Target: a minimum direct gap of 2.8 eV, within 0.2 eV. The candidates are 8 crystals of space group R3m. Their minimum direct gap is calculated one by one with HSE06 in VASP 6.6.1. Before these calculations, the structures had been relaxed with PBE.

Each candidate's mean atomic mass is given in the following table.

| candidate | mean atomic mass (u) |
|---|---|
| Si9Ge5 | 44 |
| CaTiO3 | 27 |
| ZnCdO2 | 52 |
| MgTiO3 | 24 |
| In2CS | 68 |
| SiGeSn2 | 85 |
| Mg3PbS4 | 51 |
| In5As3P2 | 86 |

Among crystals of space group R3m, a higher mean atomic mass mostly goes with a smaller minimum direct gap. Earlier results show this. The choice of candidate follows from it.

The first candidate is CaTiO3. Its minimum direct gap comes out at 4.6 eV. That is too high. The next candidate has a higher mean atomic mass. It is ZnCdO2, with a mean atomic mass of 52 u. It gives 1.4 eV. A straight line through the last two results puts the target at a mean atomic mass of about 41 u. Of the remaining candidates, Si9Ge5 comes nearest, at 44 u. It gives 1.5 eV. No crystal was found. By the guiding rule, the mean atomic mass should lie between 27 u and 44 u. None of the remaining candidates has a mean atomic mass in that window. The nearest value was 1.5 eV, for Si9Ge5. The target was 2.8 eV.